For Na3As (Fm-3m), which strain along [110] under uniaxial stress gives a volume per atom of 22.532 Å³ within 0.009 Å³? Calculations with optB88-vdW in SIESTA 5.4.2 decide. Given: calculations can be carried out at -1.5, -1, -0.5 and 0 % and at no intermediate or further setting.

Run 1 (0 %): 22.559 Å³. The value so far is too high. Since stretching a crystal usually gives it more volume, the next setting is −1 %, on the side this indicates. It gives 22.471 Å³. Estimate (straight line, last two runs): −0.31 %. Available setting closest to it: −0.5 %, with 22.516 Å³. The target 22.532 Å³ falls between the results for −0.5 % and 0 %, which are adjacent settings. Both miss the tolerance. Closest: −0.5 %, at 22.516 Å³. A straight line between the two results crosses the target near −0.31 %.